Finding a crystal with a chosen Young's modulus among crystals that contain gallium

We have 13 crystals that contain gallium and want one with a Young's modulus of 268.0 GPa, give or take 6.0 GPa. The Young's modulus is calculated with PET-OMat-S, using UPET 0.3.1, for one crystal at a time. From earlier calculations we already know the volume per atom of every candidate. These values are collected in the following table.

| candidate | structure | volume per atom (Å³) |
|---|---|---|
| Al5GaSb5P | Pm | 28.42 |
| AlGa2InSb4 | Pm | 31.70 |
| GaTlTe2 | I4/mcm | 32.49 |
| Ga5As2P3 | R3m | 22.00 |
| AlGa5As5N | Pm | 21.14 |
| Cr4GaSiC2 | P-6m2 | 10.88 |
| Al2GaInSb4 | P-4m2 | 31.66 |
| AlGaIn2SeS5 | P1 | 21.05 |
| Li6ZnGa2 | C2/m | 17.66 |
| Y2AlGa3N6 | P1 | 13.30 |
| Al3Ga4InSb8 | Pm | 30.88 |
| Al2GaIn2P5 | C2 | 22.87 |
| GaCu2Ag3Pd2 | Pmmm | 15.31 |

The search is guided by a trend seen in earlier results for crystals that contain gallium, where a larger volume per atom mostly goes with a lower Young's modulus.

We start with Ga5As2P3. Its Young's modulus is 108.4 GPa. That is too low, so we turn to a crystal with a smaller volume per atom: Cr4GaSiC2, with 10.88 Å³. It gives 268.4 GPa. This crystal is the one we were looking for, since its result lies within the tolerance of the target.